Which of 15 crystals that contain sulfur has an effective electron mass of 0.551 mₑ, within 0.020 mₑ? The effective electron mass is calculated with rev-vdW-DF2 in VASP, one candidate at a time. Here is the minimum direct gap for each candidate, taken from earlier calculations.

\begin{tabular}{lrr}
\hline
candidate & structure & minimum direct gap (eV) \\
\hline
ScGeBi3S7 & P3m1 & 0.893 \\
Ga4In4Se7S & Pm & 0.367 \\
HgS & Pnma & 1.708 \\
Ga2SeS & P-6m2 & 0.963 \\
Ge2Sn2TeSeS2 & Pm & 0.562 \\
Si3GeS8 & I-42m & 1.324 \\
GaInS2 & P3m1 & 0.832 \\
ZnPS3 & C2/m & 2.369 \\
Ge4Te2SeS & P2\_1/m & 0.534 \\
P8Se11S & P1 & 1.643 \\
Ge3SnSe3S & R3m & 0.351 \\
Ca2SO & P-4m2 & 2.365 \\
SiS2 & P2\_1/c & 3.066 \\
PdPt3S8 & R-3m & 0.471 \\
Sn3Se5S & P3m1 & 0.719 \\
\hline
\end{tabular}

Among crystals that contain sulfur, a larger minimum direct gap has mostly gone with a larger effective electron mass in earlier results. That is used here to pick candidates.

Candidate one is Ge3SnSe3S, and it gives 0.176 mₑ.

Below target. Next is Ca2SO, chosen for its larger minimum direct gap (2.365 eV), and it gives 0.537 mₑ.

This crystal fits the target, and the search ends here.